**Search over biaxial strain in the (001) plane for a wanted volume per atom in Ru2SnPb3O9 (P4/mmm)**

Which biaxial strain in the (001) plane brings the volume per atom of Ru2SnPb3O9 (P4/mmm) to 13.21 Å³ within 0.01 Å³? PBEsol runs in the unnamed code decide it. Settings other than 0, +1.5, +3 and +4.5 % cannot be run.

First run at 0 %: 12.65 Å³. Because stretching a crystal usually gives it more volume and the current value is too low, +3 % is tried next. It gives 13.18 Å³.

The last step helped but fell short, so +4.5 % is next, giving 13.21 Å³. This is within tolerance, and the search ends after three runs.

The runs described above are listed below in the order they were made.

```
strain (%)  volume per atom (Å³)
0                          12.65
3                          13.18
4.5                        13.21
```